# Finding a target effective electron mass within crystals that contain yttrium

Which of 10 crystals that contain yttrium has an effective electron mass of 0.778 mₑ, within 0.030 mₑ? Candidates are calculated one by one with PBE in ABINIT 10.8.3. Earlier calculations give the band gap of each candidate:

| candidate | structure | band gap (eV) |
|---|---|---|
| Y2O3 | P-3m1 | 4.2 |
| Y5GaN6 | P3m1 | 0.9 |
| Na2YAuCl6 | Fm-3m | 1.9 |
| YBiO4 | I4_1/amd | 0.8 |
| Y2Sc2AlInN6 | C2 | 1.1 |
| Y2ScInN4 | R-3m | 0.9 |
| YScInN3 | P3m1 | 1.2 |
| YScAlGaN4 | P2/m | 0.7 |
| YCuS2 | I-42d | 1.4 |
| YAl2In3N6 | Cm | 0.9 |

For crystals that contain yttrium, a larger band gap has mostly come with a larger effective electron mass in earlier results, and the choice uses this.

First up: YAl2In3N6. Result: 0.150 mₑ. Below target, so Na2YAuCl6 is chosen for its larger band gap of 1.9 eV. It yields 0.392 mₑ. To bring the value up, the next candidate has a larger band gap: Y2O3 (4.2 eV). It returns 0.798 mₑ. That matches 0.778 mₑ within the tolerance, so this is the crystal.